Searching over the strain along [0001] under uniaxial stress to reach a target longitudinal speed of sound for GeC (R-3m)

In this example we wanted to know at which strain along [0001] under uniaxial stress the longitudinal speed of sound of GeC (R-3m) reached 7.795 km/s, within 0.010 km/s. We answered this with PBEsol calculations in Quantum ESPRESSO. We restricted ourselves to -1.2, 0, +1.2 and +2.4 %, because no calculations could be carried out at any other setting.

We started at 0 % and got 7.716 km/s.
Too low. One run did not tell us the direction, so we made a second one at +1.2 % and got 7.621 km/s.
The last two runs defined a straight line, which met the target at about −1.0 %. We chose −1.2 % as the nearest setting, and it gave 7.801 km/s.
The value lay within the tolerance, and the search was complete after three runs.